Searching among crystals that contain bismuth for a chosen density

Calculations with PBE in VASP 6.6.1 are made one candidate at a time, to find which of 14 crystals that contain bismuth has a density of 6.11 g/cm³, within 0.20 g/cm³. For every candidate, the mean atomic mass is known in advance, as follows.

```
candidate	structure	mean atomic mass (u)
Y4NbBi2SbSe14	C2/m	95.2
PtBi2	P31m	204.3
Ga3BiO7	R3m	48.2
HgBi2O6	P4_2/mnm	79.4
ScAlBi2O6	Imm2	58.6
InBiO2	P6_3/mmc	88.9
AlInBi2	Pmmm	139.9
AgBi2	P6/mmm	175.3
TaBiC2	P3m1	103.5
AlGaBiP	Pm	84.2
AlGaBiP	P1	84.2
LiZr2BiO6	P4/mmm	49.4
Ga6BiSbAs4	Pmn2_1	87.4
BiSb3Te3Se3	Cm	119.4
```

Earlier results for crystals that contain bismuth show that those with a higher mean atomic mass mostly have a higher density as well, which helps guide the choice. The first candidate is ScAlBi2O6, and its density comes out as 7.41 g/cm³. Too high, then. Next is Ga3BiO7, whose mean atomic mass of 48.2 u is lower, and it yields 6.21 g/cm³. That matches the target of 6.11 g/cm³, so this crystal is the one sought.